Worked example: the biaxial strain in the (001) plane at which LaSe (rock salt) reaches a given density

At what biaxial strain in the (001) plane does the density of LaSe (rock salt) reach 6.200 g/cm³, to within 0.008 g/cm³? We answer this with calculations using PET-OMat-S in UPET 0.3.1. Runs are available at 0, +0.5, +1 and +1.5 % only, so the answer must be sought among these settings.

The opening run is made at 0 %, and it returns 6.363 g/cm³. It is known that stretching a crystal usually lowers its density. With the present result too high, that points us towards +0.5 %, and the calculation there gives 6.309 g/cm³.

Drawing a straight line through the two most recent results, we expect the target near +1.51 %. We therefore run at +1.5 %, the closest setting to hand, and obtain 6.202 g/cm³. This is within the tolerance, so the search stops here.